Tuning the lattice parameter b of MgPbSeS (Pm): a search over pressure

The lattice parameter b of MgPbSeS (Pm) is calculated at several values of pressure with rev-vdW-DF2 in VASP, until it reaches 4.0594 Å to within 0.0050 Å. Runs can be carried out at 0, 1, 2 and 4 GPa, and nowhere in between.

The first run, at 0 GPa, gives 4.1184 Å. At this stage the result is too high. It is known that pressure usually shortens the lattice parameters, so the search moved to 2 GPa, which gave 4.0588 Å. The result is within the tolerance, and no further runs are needed.